### A scan over the thickness of a film with (010) faces to reach a wanted mean nearest-neighbour distance for TaNbP4 (Cm)

We want to find the thickness of a film with (010) faces that brings the mean nearest-neighbour distance of TaNbP4 (Cm) to 2.400 Å, give or take 0.002 Å, using PET-OMat-S in UPET. Runs can be done at 4.9, 6.6, 8.2 and 9.9 Å, but not at any setting in between or beyond.

Our starting point is 9.9 Å, which gives 2.429 Å. The value from the first run, taken at one end of the settings, is too high. Settings on one side are all that is left to try. Next comes 6.6 Å, giving 2.400 Å. That falls close enough to 2.400 Å, and the search is done.